### Screening of single layers that contain sulfur for electron affinity

For 12 single layers that contain sulfur, the question is which one reaches an electron affinity of 5.239 eV within 0.070 eV. One candidate after another is calculated with rVV10, using the unnamed plane-wave code.

For each candidate, the band gap is known from earlier calculations and is given here.

<table>
<tr><th>candidate</th><th>band gap (eV)</th></tr>
<tr><td>ZrSeS</td><td>0.8</td></tr>
<tr><td>InSbS</td><td>1.6</td></tr>
<tr><td>Hf2TiSe4S2</td><td>0.2</td></tr>
<tr><td>Nb2Sn3S10</td><td>0.4</td></tr>
<tr><td>SbS2</td><td>1.3</td></tr>
<tr><td>Pt2Sn3S10</td><td>1.5</td></tr>
<tr><td>PtGeSe2S2</td><td>1.1</td></tr>
<tr><td>ZrSnS4</td><td>0.3</td></tr>
<tr><td>SiS2</td><td>1.4</td></tr>
<tr><td>Sb4Se3S3</td><td>0.8</td></tr>
<tr><td>CrSBr</td><td>0.6</td></tr>
<tr><td>W2MoS6</td><td>1.7</td></tr>
</table>

Earlier results for single layers that contain sulfur show that those with a larger band gap mostly have a smaller electron affinity, and this guides the choice. As a starting point, W2MoS6 is calculated, giving an electron affinity of 4.246 eV. The value is below the target. Moving to a smaller band gap, the search turns to PtGeSe2S2 (1.1 eV), which gives 4.949 eV. A smaller band gap is needed after this low result, and ZrSeS, at 0.8 eV, is calculated next, giving 5.285 eV. With this value inside the tolerance, the search is complete after three runs.